Among 10 films that contain iodine, find one with a band gap of 3.134 eV to within 0.100 eV. Each candidate needs its own PBEsol calculation in Quantum ESPRESSO.

We start from known values. Earlier calculations give the mean nearest-neighbour distance listed here for each candidate.

\begin{tabular}{lrrr}
\hline
candidate & crystal structure & film & mean nearest-neighbour distance (Å) \\
\hline
Rb2ICl(110) & P4/mmm & 14.6 Å & 3.435 \\
Sr2IN(11-20) & R-3m & 5.9 Å & 2.667 \\
Hg2AsI(11-20) & R3m & 6.8 Å & 2.585 \\
CsI(001) & rock salt & 15.3 Å & 3.783 \\
Y3Si2I(11-20) & P-3m1 & 4.1 Å & 2.740 \\
Cs2KI3(001) & – & 10 Å, Cs at the surface & 3.502 \\
NaIO4(001) & I4\_1/a & 8.8 Å & 1.906 \\
CsBaI3(100) & Pnma & 9.1 Å & 3.447 \\
KPtS6I(11-20) & P312 & 9.2 Å & 2.356 \\
Rb2KI3(001) & – & 10 Å, Rb at the surface & 3.496 \\
\hline
\end{tabular}

Earlier work on films that contain iodine helps here. In those crystals, the band gap mostly rises as the mean nearest-neighbour distance rises. So we pick candidates accordingly.

1. We begin with Sr2IN(11-20). It gives 0.372 eV.
2. This is below the target. Next comes CsI(001), whose mean nearest-neighbour distance is larger: 3.783 Å. It gives 3.928 eV.
3. A straight line through the last two results puts the target at a mean nearest-neighbour distance of about 3.534 Å. Of the candidates left, Cs2KI3(001) comes nearest, at 3.502 Å, and it gave 3.780 eV.
4. That is too high. So we pick a crystal with a smaller mean nearest-neighbour distance: Rb2ICl(110), whose mean nearest-neighbour distance is 3.435 Å. It gives 3.498 eV.
5. The result is above the target. We move to Y3Si2I(11-20), with a smaller mean nearest-neighbour distance of 2.740 Å. Its result is 0.389 eV.

No match, then. The mean nearest-neighbour distance of the wanted crystal ought to lie between 2.740 Å and 3.435 Å. That follows from the results and from the rule that guided the search. Yet none of the remaining candidates has a mean nearest-neighbour distance in that range. The best result was for Rb2ICl(110): 3.498 eV.